Which of 9 crystals of space group Pm has a density of states near the Fermi level of 0.384 states/eV per atom, within 0.010 states/eV per atom? We calculate density of states near the Fermi level for one candidate at a time, at the WC level with SIESTA 5.4.2. Geometry relaxation had been carried out with PBE before these calculations. The table below lists the known mean atomic mass of every candidate.

| candidate | mean atomic mass (u) |
|---|---|
| Fe3CoB4 | 34 |
| NiCu3Ag2Sn2 | 88 |
| CoRuSiGe | 65 |
| MnFe3B4 | 33 |
| Ni2Pt2Si3Ge | 83 |
| CoNi3Si4 | 43 |
| CoPtSiGe | 89 |
| CoNiSiGe | 55 |
| CoPdSiGe | 67 |

The choice of candidates relies on a trend from earlier results for crystals of space group Pm: a higher mean atomic mass mostly goes with a lower density of states near the Fermi level.

First in line is Fe3CoB4, with a density of states near the Fermi level of 0.684 states/eV per atom. A higher mean atomic mass is needed, and CoPdSiGe (67 u) is calculated next, returning 0.378 states/eV per atom. The result matches the target of 0.384 states/eV per atom, so this crystal is the one sought.